The question here is at which strain along [001] under uniaxial stress the minimum direct gap of Ga3AlAs4 (Amm2) reaches 1.006 eV, within 0.009 eV. I answered it with HSE06@PBE calculations in GPAW 26.7.0. I should mention that the geometries were relaxed with PBE before these calculations were done. Keep in mind that we can run it at -4.5, -3, -1.5 and 0 %, and at no other setting.

At 0 %, the first calculation gave 1.102 eV. Next comes -1.5 %, with a result of 1.070 eV. The reason for this choice is that the first run, at an end of the available settings, gave a value that was too high, which leaves only one side open. Going by a straight line through the last two points, the target should be reached near -4.5 %. The nearest available setting, -4.5 %, gave 0.986 eV. Since the target falls between the results at -4.5 % and -1.5 %, I tried -3 %, which lies between them. The result was 1.031 eV. Neither -4.5 % nor -3 % gives a result within the tolerance, although they are neighbouring settings and 1.006 eV lies between their results. Of the two, -4.5 % comes closest, at 0.986 eV. Drawing a straight line between the two results puts the target at about -3.8 %.

For reference, this is the full list of runs, in the same order as they were carried out.

```
strain (%)  minimum direct gap (eV)
0                             1.102
-1.5                          1.070
-4.5                          0.986
-3                            1.031
```